Matching a desired defect formation energy across point defects in crystals that contain titanium

To find which of 13 point defects in crystals that contain titanium reaches a defect formation energy of 5.7 eV within 0.3 eV, the candidates are calculated one after another with the unnamed plane-wave code at the r2SCAN level. Previous calculations have established the outward shift of the neighbours for each candidate, and the table that follows gathers these results.

<table>
<tr><th>candidate</th><th>crystal structure</th><th>defect</th><th>mean outward shift of neighbours (Å)</th></tr>
<tr><td>TiAl2</td><td>Cmmm</td><td>Al vacancy (site 1 of 3), cell of 35 atoms</td><td>0.0</td></tr>
<tr><td>TiTaNb2C4</td><td>P4mm</td><td>Ti vacancy, cell of 31 atoms</td><td>0.1</td></tr>
<tr><td>TiCoSb</td><td>half-Heusler</td><td>Co vacancy, cell of 23 atoms</td><td>0.0</td></tr>
<tr><td>Ti2TaVSi4</td><td>Pmm2</td><td>Si-on-Ti antisite (next to 8 Si and 4 V), cell of 32 atoms</td><td>0.0</td></tr>
<tr><td>TiS3</td><td>–</td><td>S vacancy (4-fold site), sheet, cell of 31 atoms</td><td>0.1</td></tr>
<tr><td>Ti2NbSi2</td><td>P4/mbm</td><td>Si vacancy, cell of 29 atoms</td><td>0.0</td></tr>
<tr><td>Zr2HfTiSi4</td><td>Pm</td><td>Ti-on-Zr antisite (site 2 of 2), cell of 32 atoms</td><td>0.0</td></tr>
<tr><td>Ti6SiGe2</td><td>P-62m</td><td>Ge vacancy, cell of 53 atoms</td><td>0.0</td></tr>
<tr><td>SrTiO3</td><td>I4/mcm</td><td>Sr vacancy, cell of 39 atoms</td><td>0.1</td></tr>
<tr><td>Ti2CN</td><td>R-3m</td><td>Ti vacancy, cell of 27 atoms</td><td>0.1</td></tr>
<tr><td>Ba2TiSnO6</td><td>Amm2</td><td>Sn vacancy, cell of 39 atoms</td><td>0.1</td></tr>
<tr><td>Ti3NbSi4</td><td>Pmmm</td><td>Si vacancy (next to 4 Si and 8 Ti), cell of 31 atoms</td><td>0.0</td></tr>
<tr><td>TiWSi3C5</td><td>P3m1</td><td>C vacancy (next to 3 Si and 1 W), cell of 39 atoms</td><td>-0.1</td></tr>
</table>

Earlier results for point defects in crystals that contain titanium point to a common trend: where the outward shift of the neighbours is larger, the defect formation energy is mostly higher as well. This relation guided the choice of candidates. Beginning with the Si vacancy in Ti2NbSi2, one obtains a defect formation energy of 3.6 eV. As the result falls short of the target, the search turns to a crystal with a larger outward shift of the neighbours, namely the Ti vacancy in TiTaNb2C4 (0.1 Å), and obtains 6.0 eV. The crystal thus satisfies the requirement, and the search concluded after two runs.